To find out which thickness of a film with (11-20) faces gives GaAlSb2 (R3m) an ionisation energy of 4.971 eV, within 0.004 eV, we carry out a series of r2SCAN calculations in the unnamed code. Before these calculations, all structures were relaxed with PBE. Calculations are available only at the following settings: 6.6, 8.8, 11 and 13.2 Å.

Starting at 11 Å, the result is 4.903 eV. This is too low, and from one run alone we cannot tell which way to go. A second run at 13.2 Å gives 4.893 eV. The result moved the wrong way, so the next run lies on the other side, at 8.8 Å, and gives 4.939 eV. Since the last step helped but fell short, we take a further step to 6.6 Å, which gives 4.973 eV. The result lies within the tolerance of the target value, so no further runs are needed.

It is useful to see these runs side by side, so the table below repeats each of them in the order in which it was made.

```
thickness (Å)  ionisation energy (eV)
11                              4.903
13.2                            4.893
8.8                             4.939
6.6                             4.973
```